Which of the crystals that contain niobium has the formation energy I want?

Among 15 crystals that contain niobium I want to find one with a formation energy of -3.0472 eV/atom, within 0.1000 eV/atom. The formation energy is computed with WC in Quantum ESPRESSO for one candidate after another. Earlier calculations give me the mean nearest-neighbour distance for each candidate, as follows.

```
candidate	structure	mean nearest-neighbour distance (Å)
ZrNbN2	I4_1/amd	2.22
Nb4TlO5F	P4/mmm	2.17
NbMoSi4	P4/mmm	2.63
LaNbO4	P-4m2	2.16
TaNbN	P4/nmm	2.21
Cs2TaNbO6	Fm-3m	2.22
TaNbP2	Imm2	2.52
Ta2Nb2CN	P3m1	2.17
Na2TaNbO6	Fm-3m	2.14
ScNbO4	P-4m2	2.01
TaNbBi2	Imm2	2.86
K2TaNbO6	Fm-3m	2.16
TiNbSi2	Cmmm	2.57
HfNbMo2C2	P3m1	2.15
NbAl3	I4/mmm	2.70
```

Earlier results for crystals that contain niobium show that those with a larger mean nearest-neighbour distance mostly have a higher formation energy. I use this to guide my choice.

I start with Nb4TlO5F, whose formation energy comes out at -2.1910 eV/atom.

That is too high, so I turn to a crystal with a smaller mean nearest-neighbour distance: ScNbO4, at 2.01 Å. It gives -3.0384 eV/atom.

The result lies within the tolerance of the target, which makes this the crystal I wanted.